**Selecting from sheets that contain antimony by band gap**

Problem: find one of 10 sheets that contain antimony with a band gap of 1.14 eV, allowing 0.05 eV. Calculations use r2SCAN+D3(BJ)-ATM in the unnamed plane-wave code, one candidate at a time. Earlier calculations give the following values of mean nearest-neighbour distance for the candidates.

```
candidate          form  mean nearest-neighbour distance (Å)
YSbTe2Se   single layer                                2.931
NbSbS4     single layer                                2.494
GeSbTe3    single layer                                2.653
InSbTe2Se  single layer                                2.892
BiSbTe2Se  single layer                                2.974
GaSbTe2Se  single layer                                2.809
BiSbS3         2 layers                                2.603
ScSbTe2Se  single layer                                2.848
ScSbTe3        3 layers                                2.920
TaNbSb2S8  single layer                                2.487
```

Earlier results for sheets that contain antimony show that those with a larger mean nearest-neighbour distance mostly have a larger band gap. This guides the choice of the next candidate. The first run concerns NbSbS4 and gives 0.00 eV. This is too low, so a crystal with a larger mean nearest-neighbour distance is tried next: ScSbTe2Se, whose mean nearest-neighbour distance is 2.848 Å. It gives 1.30 eV. A straight line through the last two results puts the target at a mean nearest-neighbour distance of about 2.804 Å. Of the remaining candidates, GaSbTe2Se comes nearest (2.809 Å). It gives 0.00 eV. The search for a crystal with 1.14 eV ends without a match. The rule and the results so far place the required mean nearest-neighbour distance between 2.809 Å and 2.848 Å. No untried candidate has mean nearest-neighbour distance in this range. The closest of the computed values was that of ScSbTe2Se, namely 1.30 eV.